### Picking one of the crystals that contain tantalum by its minimum direct gap

In this example we search among 11 crystals that contain tantalum. The goal is a minimum direct gap of 2.965 eV, within 0.100 eV. We run revTPSS calculations in VASP, one candidate after another. All structures had been relaxed in advance. That relaxation used PBE, a different method.

Here are the candidates with their mean atomic mass. These values are known in advance.

| candidate | mean atomic mass (u) |
|---|---|
| TaAlO4 (I4_1/a) | 45 |
| La2ScTaO7 (Cmmm) | 56 |
| TaAlSi2O8 (I-4m2) | 33 |
| Sc3TaO7 (C222_1) | 39 |
| TaBiO4 (P-4m2) | 76 |
| TaNO (P2_1/c) | 70 |
| TaInSi2O8 (I-4m2) | 40 |
| Ba2ScTaO6 (P4/mmm) | 60 |
| LiTaO3 (R-3c) | 47 |
| Ta2O5 (Pmmn) | 63 |
| Ta2O5 (I4/mmm) | 63 |

We can use earlier results for crystals that contain tantalum. In these, a higher mean atomic mass usually comes with a smaller minimum direct gap. So the mean atomic mass helps us choose. The first candidate is TaInSi2O8. Its minimum direct gap comes out as 3.927 eV. This result is too high. So we pick a crystal with a higher mean atomic mass. We choose La2ScTaO7, whose mean atomic mass is 56 u. It gives 2.937 eV. This is the crystal we were looking for. The search stops here.